# Biaxial strain in the (0001) plane as a means of setting the density of ScAl2GaO6 (R3)

For ScAl2GaO6 (R3), we seek the biaxial strain in the (0001) plane that brings the density to 4.32 g/cm³, allowing a deviation of 0.01 g/cm³. The values come from the chgnet package calculations with CHGNet 0.3.0. Calculations are available at 0, +1.5, +3 and +4.5 % and at no other settings.

At +1.5 %, the starting point, the result is 4.40 g/cm³.

So far the result is too high. It is known that stretching a crystal usually lowers its density, and this points the search toward +4.5 %. The value there is 4.25 g/cm³.

A straight line through the last two runs reaches the target at about +3.1 %. The nearest available setting is +3 %, which gives 4.32 g/cm³.

The target of 4.32 g/cm³ is thereby met within the tolerance, after three runs in all.